Among 15 films with (11-20) faces that contain selenium, one with an ionisation energy of 5.9 eV, within 0.1 eV, was to be found. Candidates were calculated one at a time with HSE06@PBE in GPAW. The calculations were done on structures that had previously been relaxed with PBEsol.

The table below gives the band gap for each candidate, as obtained in earlier calculations.

| candidate | crystal structure | film | band gap (eV) |
|---|---|---|---|
| Ge2SnTe2Se(11-20) | P3m1 | 6.3 Å | 0.63 |
| Cd2TeSe(11-20) | R3m | 6.7 Å | 2.17 |
| Na2Li2TeSe(11-20) | R3m | 11.8 Å | 2.99 |
| ZnCdSe2(11-20) | P3m1 | 4.1 Å | 3.30 |
| CaPbTeSe(11-20) | – | 9 Å, Se at the surface | 2.06 |
| MgCdSeS(11-20) | – | 8 Å, Se at the surface | 2.96 |
| GeSe(11-20) | R3m | 7.8 Å | 1.12 |
| ZnCd2Te2Se(11-20) | P3m1 | 4.4 Å | 2.77 |
| Mg5Zn5Se6O4(11-20) | – | 10 Å, O at the surface | 2.77 |
| Tl3AsSe3(11-20) | R3m | 14.6 Å | 1.34 |
| YHSe(11-20) | P-6m2 | 5.7 Å | 2.03 |
| Pb2TeSe(11-20) | R-3m | 8.9 Å | 1.37 |
| GeSnSeS(11-20) | R3m | 8.0 Å | 1.24 |
| Sn2TeSe(11-20) | R-3m | 8.7 Å | 0.90 |
| NaBiSe2(11-20) | R3m | 7.4 Å | 2.16 |

In the search, use was made of earlier results for films with (11-20) faces that contain selenium, which show that a higher ionisation energy is mostly found together with a larger band gap.

A value of 5.0 eV was obtained for Pb2TeSe(11-20), the first candidate.

Too low a result was obtained, and the next candidate, ZnCd2Te2Se(11-20), was picked for its larger band gap of 2.77 eV. Its result is 6.0 eV.

The tolerance is met, so this is the crystal that was being looked for.